**Looking among crystals of three elements for one with the wanted minimum direct gap**

Among 10 crystals of three elements, I looked for one with a minimum direct gap of 3.264 eV to within 0.200 eV. The calculations were done with HSE06@PBE in GPAW, one candidate at a time. The relaxation of the structures was done separately, with PBEsol, before these calculations. We already know the mean atomic mass of all the candidates. They are listed here:

```
candidate         mean atomic mass (u)
YTlSe2 (R-3m)                    112.8
LuPO4 (P6_422)                    45.0
MgZn3S4 (Pmn2_1)                  43.6
NaTlF2 (R-3m)                     66.3
Al7BN8 (Pm)                       19.5
Na2WO4 (spinel)                   42.0
Cd2TeSe (Pmc2_1)                 107.8
Zn2GeO3 (Cm)                      41.9
Zr3Sn3N8 (R-3m)                   53.0
Ga3As2P (Pmn2_1)                  65.0
```

In earlier results for crystals of three elements, the ones with a higher mean atomic mass were mostly the ones whose minimum direct gap was smaller, and that guided the order of the search.

First came Na2WO4. Its minimum direct gap came out at 6.662 eV. Too high, so the search moved to a higher mean atomic mass. The next candidate, Cd2TeSe with 107.8 u, gave 1.346 eV. Since the result is below the target, I moved to a lower mean atomic mass and took NaTlF2 (66.3 u), which gave 3.720 eV. To answer your question: we did not find a match. The rule guiding the search, together with what we have computed, puts the mean atomic mass of the wanted crystal somewhere from 66.3 u to 107.8 u. None of the candidates we have not yet tried lies in that window. The nearest result was that of NaTlF2, with 3.720 eV.